Pressure needed for a given lattice parameter a of Cu2Se (Pn-3m)

Which pressure gives Cu2Se (Pn-3m) a lattice parameter a of 5.069 Å, within 0.005 Å? Runs with PBEsol in VASP 6.6.1 are used to find it. Runs are available only at 0, 1.5, 3 and 4.5 GPa.

The first run, at 0 GPa, gives 5.148 Å.

The last result was too high. The next setting was chosen on the side indicated by a known effect. That effect is that pressure usually shortens the lattice parameters. With 1.5 GPa, the value is 5.108 Å.

A straight line through the last two results meets the target near 3.0 GPa. The run at 3 GPa gives 5.072 Å.

The target of 5.069 Å is reached within the tolerance. The search ends here after three runs.

The runs are summarized in the table below. They appear in the order in which they were carried out.

```
pressure (GPa)  a (Å)
0               5.148
1.5             5.108
3               5.072
```